The question addressed here is at which pressure the volume per atom of Al2Au (Fm-3m) reaches 17.83 Å³, within 0.09 Å³. It is answered by PBE calculations in the unnamed code. Runs can be performed at -2, -1, 0, 0.7, 1.5, 3, 5, 7.5 and 10 GPa and at no other settings.

The search begins at 0 GPa, where the value is 18.56 Å³. The current value is too high. It is known that pressure lowers the volume per atom. The search therefore moves to 3 GPa, which yields 18.06 Å³. A straight line through the last two runs reaches the target at about 4.38 GPa. The nearest available setting, 5 GPa, gives 17.77 Å³. With this result inside the tolerance, the search ends.